Sr3HfTiO7 (I4mm): adjusting biaxial strain in the (110) plane to reach a set strain normal to the plane

Runs with r2SCAN in VASP search for the biaxial strain in the (110) plane that brings the strain normal to the plane of Sr3HfTiO7 (I4mm) to 1.40 %, within 0.10 %. Runs are possible only at -2, -1, +1 and +2 %.

The first run, at +2 %, gives -1.31 %.

So far the result is too low, and a crystal that is stretched in a plane usually gets thinner across it. That points to +1 %, which gives -0.67 %.

Drawing a straight line through the last two results puts the target at about -2.2 %. The run at -2 %, the nearest setting, gives 1.40 %.

Close enough to 1.40 %. The search stops after three runs.